### Screening crystals of space group Pmmm by formation energy

Using LDA in CP2K 2026.2, I calculated the formation energy for one candidate at a time, to find which of 13 crystals of space group Pmmm reaches −1.552 eV/atom within 0.100 eV/atom. As a starting point, here are the mean nearest-neighbour distances of the candidates from earlier calculations.

| candidate | mean nearest-neighbour distance (Å) |
|---|---|
| Ti3MoSi4 | 2.54 |
| Sc2InN3 | 2.23 |
| Mg3CdF8 | 2.00 |
| AlIn3P4 | 2.67 |
| AlGaCu | 2.47 |
| Pb4TeSe2S | 2.97 |
| Mg2ZnCuO4 | 2.08 |
| Mg2Co3Ni3C2 | 2.00 |
| SnPb3TeSe2S | 2.95 |
| Sn3Sb | 3.01 |
| Mg3HgF8 | 2.01 |
| MgZnCu2O4 | 2.08 |
| Sn4TeSe2S | 2.91 |

For crystals of space group Pmmm, earlier results indicate that the formation energy is mostly higher where the mean nearest-neighbour distance is larger. The choice of candidates followed this.

Starting with Pb4TeSe2S, I obtained a formation energy of −0.481 eV/atom. That is too high, so I took a crystal with a smaller mean nearest-neighbour distance next: Ti3MoSi4, with a mean nearest-neighbour distance of 2.54 Å. It gave −0.482 eV/atom. Since this exceeds the target, I turned to a crystal with a smaller mean nearest-neighbour distance, namely Sc2InN3 (2.23 Å), and obtained −1.563 eV/atom. This crystal is therefore the one sought, found after three runs.